At what shear strain between [0001] and [11-20] does the band gap of LaAlO3 (R-3c) come to 5.044 eV, within 0.030 eV? To find out, calculations were run with HSE12s in VASP 6.6.1. Before these calculations, the structures had been relaxed with r2SCAN. Calculations are available only at the settings 0, +1.5, +3 and +4.5 %.

At 0 %, the first calculation yields 5.565 eV. First run: extreme setting, value too high. Only the settings on one side remain, so +3 % comes next. Result: 5.167 eV. A straight line fitted to the previous two runs crosses the target at about +3.9 %. The next calculation uses the closest available setting, +4.5 %, and yields 5.030 eV. Since this value is within the tolerance of the target value, no further runs are needed.